We search for the share of Ca replaced by Bi at which the lattice parameter a of Ca4Te3Se (Pm-3m) reaches 6.301 Å within 0.002 Å, using SevenNet-l3i5 calculations in SevenNet. The available settings are limited to 0, 6.25, 12.5 and 25 %.

A first run at 12.5 % gives a value of 6.320 Å. This is too high, and a single run does not show which way to go, so we add a run at 0 %. It gives 6.294 Å. A linear estimate from the last two runs places the target near 3.4 %. We run the closest available setting, 6.25 %, and obtain 6.300 Å. This value is within the tolerance, which ends the search.